To find a crystal with a volume per atom of 13.258 Å³, within 0.200 Å³, among 13 crystals that contain scandium, we calculate the volume per atom of the candidates one by one, with MACE-MPA-0 in MACE. The table below lists the known mean atomic mass of each candidate.

```
candidate           mean atomic mass (u)
Y3Sc2AlN6 (C2/m)                      39
CsScNb2O7 (P4/mmm)                    43
Sc2AlGa3N6 (Pm)                       34
ScNb3 (P2/m)                          81
ScCrO3 (R3c)                          29
KScTi2O6 (Amm2)                       28
ScBiO3 (P-3m1)                        60
Sc3Al2InN6 (Pmm2)                     32
ScGaN2 (C2/m)                         36
SrLaScO4 (I4mm)                       48
YSc4InN6 (Pm)                         39
Y3ScO6 (Cm)                           41
ScAl2Ga2InN6 (Cm)                     36
```

Among crystals that contain scandium, a higher mean atomic mass has mostly gone with a larger volume per atom in earlier results. We use this to decide which candidate to try.

The first candidate is ScCrO3, and its volume per atom comes out as 11.023 Å³. That is too low, so we turn to a crystal with a higher mean atomic mass: CsScNb2O7, whose mean atomic mass is 43 u. It gives 15.667 Å³. Since the value is too high, we pick a candidate with a lower mean atomic mass. That is Sc3Al2InN6, at 32 u, which yields 10.783 Å³. The value falls short, so we go to Y3ScO6, whose mean atomic mass of 41 u is higher. We obtain 13.382 Å³. So this is the crystal in question, and no further candidates need to be checked.